# Among crystals with the wurtzite structure: a crystal with a specified band gap

The aim is to find, among 9 crystals with the wurtzite structure, one with a band gap of 0.47 eV, to within 0.08 eV. The band gap is calculated with PBEsol in SIESTA 5.4.2, one candidate at a time. Structures come from an earlier relaxation with r2SCAN.

The mean atomic mass of each candidate is already known and is listed below.

```
candidate	mean atomic mass (u)
InAs	94.9
SiGe	50.4
InN	64.4
ZnSe	72.2
ZnS	48.7
NbN	53.5
GeSn	95.7
SiC	20.0
CuCl	49.5
```

For crystals with the wurtzite structure, earlier data link a higher mean atomic mass to a smaller band gap in most cases, and this steers the selection.

A first calculation, for NbN, gives 0.00 eV.

As the value is below the target, ZnS is chosen next for its lower mean atomic mass of 48.7 u. It yields 2.39 eV.

By a linear estimate, the target corresponds to a mean atomic mass of about 52.6 u. Of the remaining candidates, SiGe is closest at 50.4 u. Its result is 0.45 eV.

The search ends with this crystal, which meets the target after three runs.